# Search among crystals with the fluorite structure for a given minimum optical phonon frequency

Using MACE-MPA-0 in MACE, candidates from 15 crystals with the fluorite structure are calculated in turn to find a minimum optical phonon frequency of 257.4 cm⁻¹, within 40.0 cm⁻¹. Each candidate and its mean nearest-neighbour distance, computed earlier:

| candidate | mean nearest-neighbour distance (Å) |
|---|---|
| SnO2 | 2.207 |
| CoGe2 | 2.449 |
| TiH2 | 1.905 |
| CoCu2 | 2.424 |
| NiRu2 | 2.432 |
| PtSn2 | 2.840 |
| HfH2 | 2.044 |
| CaF2 | 2.396 |
| NiMo2 | 2.484 |
| NiSi2 | 2.359 |
| NiW2 | 2.486 |
| ZrO2 | 2.233 |
| TiCl2 | 2.685 |
| TiO2 | 2.092 |
| ZrSe2 | 2.853 |

In crystals with the fluorite structure, mean nearest-neighbour distance is a useful guide, since earlier results mostly pair a larger mean nearest-neighbour distance with a lower minimum optical phonon frequency.

The first candidate is TiH2. Its minimum optical phonon frequency comes out as 1048.8 cm⁻¹. That is too high, so the next candidate should have a larger mean nearest-neighbour distance: TiCl2, with 2.685 Å, which gives 82.3 cm⁻¹. The last two results give a linear estimate of about 2.544 Å for the mean nearest-neighbour distance. Among the remaining crystals NiW2 is closest, at 2.486 Å. It gives 82.5 cm⁻¹. To raise the result, the next crystal has a smaller mean nearest-neighbour distance: NiSi2, at 2.359 Å. Its calculation gives 262.6 cm⁻¹. That matches the target of 257.4 cm⁻¹ within the tolerance. Search done after four runs.